**Finding the biaxial strain in the (100) plane at which Ti4CN3 (Cmmm) reaches a target density**

We want a density of 5.188 g/cm³ for Ti4CN3 (Cmmm), within 0.008 g/cm³. The setting to change is the biaxial strain in the (100) plane. All runs are PBE calculations in Quantum ESPRESSO. Only a fixed set of settings can be used. These are -1, -0.5, 0, +0.5 and +1 %.

We begin with 0 % and obtain 5.244 g/cm³. With the value too high, and knowing that stretching a crystal usually lowers its density, we choose +1 %. This run gives 5.168 g/cm³.

The target lies between the results at 0 % and +1 %. So we try +0.5 %, which lies between them. It gives 5.206 g/cm³. There is no setting between +0.5 % and +1 %. The target, 5.188 g/cm³, falls between their results, but neither is close enough. The best we can do is +0.5 %, which gives 5.206 g/cm³. If the value changed linearly between the two, it would reach the target at about +0.74 %.